Search over biaxial strain in the (110) plane for Cr2FeRuN (P4/mmm). Target mean nearest-neighbour distance: 2.02 Å ± 0.01 Å. Method PET-OMat-S, program UPET 0.3.1. Only -1, 0, +1 and +2 % are open for calculation.

The starting run, at 0 %, yields 2.04 Å.

Current result: too high. Because stretching a crystal usually moves its atoms apart, -1 % is the setting to try next. The run gives 2.02 Å.

That meets the target of 2.02 Å within tolerance. Search closed after two runs.